The question here is at which share of W replaced by Mo the band gap of WO3 (P6/mmm) reaches 2.44 eV, within 0.04 eV. Calculations with PBE0 in VASP are used to answer it. All calculations start from structures relaxed earlier with r2SCAN. Within this work, runs are possible at 0, 33.3, 66.7 and 100 % and at no other settings.

With 66.7 % as the first setting, the result is 1.63 eV. Since the value is too low and one run alone cannot show the direction, a second run follows at 0 %, giving 2.44 eV. Since this result is close enough to the target of 2.44 eV, the search ends.